Here I look among 10 crystals of two elements for one with a band gap of 3.11 eV within 0.40 eV, calculating each candidate in turn with G0W0@HSE06 in VASP 6.6.1. I did not relax the structures again, as this had been done beforehand with HSE06+D3. The table lists the mean atomic mass, which I already have for all candidates.

```
candidate          mean atomic mass (u)
HgI (I4/mmm)                      163.7
HgCl (I4/mmm)                     118.0
CO2 (Pbcn)                         14.7
MoSe2 (P6_3/mmc)                   84.6
CO2 (rutile)                       14.7
HgF (I4/mmm)                      109.8
Se2C (Pbcn)                        56.7
GaS (P6_3/mmc)                     50.9
ZrSe2 (CdI2 type)                  83.1
CO2 (Pa-3)                         14.7
```

I choose using a trend from earlier results for crystals of two elements: where the mean atomic mass is higher, the band gap is mostly smaller.

I start with CO2 (rutile), whose band gap comes out as 10.99 eV.

Too high. I move to a higher mean atomic mass and choose HgF (109.8 u), which gives 3.84 eV.

Linear estimate: a mean atomic mass of about 119.5 u. Among the remaining crystals HgCl is closest, with 118.0 u, and I find 4.75 eV.

This is against the rule of thumb: HgCl lies further from the target. Other factors besides the mean atomic mass matter, so I keep searching. To bring the value down I need a higher mean atomic mass, so I calculate HgI (163.7 u) and find 3.18 eV.

That matches the target of 3.11 eV within the tolerance, so I stop here.